The goal is a formation energy of -0.769 eV/atom, within 0.090 eV/atom, found among 11 crystals of space group Immm. The formation energy of each candidate is calculated in turn with PBEsol in GPAW 26.7.0.

For reference, the table below gives the mean nearest-neighbour distance of the candidates, taken from earlier calculations.

```
candidate  mean nearest-neighbour distance (Å)
Si2GeSnO8                               1.8313
MgZn3F8                                 2.0104
Ba3Al2Si2                               2.9380
CoNi2Si6                                2.3080
NiCu2Ru2                                2.4745
AlMo3                                   2.6406
Cs2PtS2                                 2.8123
HfSiSn2O8                               1.9160
SnPb2TeS2                               2.9393
CsKAg2O2                                2.2858
Ge5Se3S2                                2.7107
```

For crystals of space group Immm, the mean nearest-neighbour distance and the formation energy have mostly risen together in earlier results. So we pick candidates with that in mind.

First up is Ge5Se3S2, with a formation energy of -0.261 eV/atom. The last result sits above the target. Next comes NiCu2Ru2, with its smaller mean nearest-neighbour distance of 2.4745 Å, and it gives 0.136 eV/atom. This time the mean nearest-neighbour distance misled, and the result for NiCu2Ru2 moved away from the target. The search goes on. Since the result is too high, we turn to MgZn3F8, which has a smaller mean nearest-neighbour distance (2.0104 Å). It gives -2.596 eV/atom. By a linear estimate, the target needs a mean nearest-neighbour distance of about 2.3208 Å. Among the remaining crystals, CoNi2Si6 is closest at 2.3080 Å. Its result is -0.522 eV/atom. Drawing a straight line through the last two results, the target should lie near a mean nearest-neighbour distance of 2.2726 Å. The closest remaining candidate is CsKAg2O2 (2.2858 Å), which gave -0.772 eV/atom. This crystal meets the target, and we stop.